## Which of the crystals of space group R3c has the band gap I am after

Using rSCAN in VASP 6.6.1, I compute the band gap of one candidate after another among 12 crystals of space group R3c until one is at 2.8 eV to within 0.2 eV. Before these runs, the structures were relaxed with PBE. Candidates with their mean atomic mass, known in advance:

| candidate | mean atomic mass (u) |
|---|---|
| Zr3CN | 59.9 |
| AlInO3 | 38.0 |
| ScAlO3 | 24.0 |
| Zr3PC | 63.3 |
| LiNbO3 | 29.6 |
| LiTaO3 | 47.2 |
| ScInO3 | 41.6 |
| NaTaO3 | 50.4 |
| GaInO3 | 46.5 |
| LuAlO3 | 50.0 |
| NaNbO3 | 32.8 |
| AlGaO3 | 28.9 |

Earlier results for crystals of space group R3c show that those with a higher mean atomic mass mostly have a smaller band gap. I use this to choose the next candidate.

For NaNbO3, the first candidate, the result is 3.2 eV.

Too high. I moved to AlInO3, whose mean atomic mass is higher (38.0 u), and got 2.9 eV.

Close enough to 2.8 eV. This is the one.